I went looking among 8 crystals of space group Cm that contain phosphorus for one with a mean nearest-neighbour distance of 2.398 Å (tolerance 0.009 Å), running SIESTA with PBEsol on one candidate after another.

Here are the candidates with their mean atomic mass, which I had beforehand:

```
candidate,mean atomic mass (u)
Al2In3As2P3,64.12
In6As5P,91.21
Ba4Zn2Bi2AsP,120.39
AlGaIn3As2P3,68.39
Al2Ga3As4P,59.38
Ga4SbAs2P3,64.34
AlB3P4,22.91
AlGaAsP,50.65
```

Among crystals of space group Cm that contain phosphorus, a higher mean atomic mass has mostly gone with a larger mean nearest-neighbour distance in earlier results. I let that steer which candidate to try. The first candidate was Al2Ga3As4P. Its mean nearest-neighbour distance is 2.429 Å. That was too high. I tried AlGaAsP next, with a mean atomic mass of 50.65 u, which is lower, and found 2.396 Å. The calculation for AlGaAsP gives 2.396 Å, which meets the target. That was after two runs.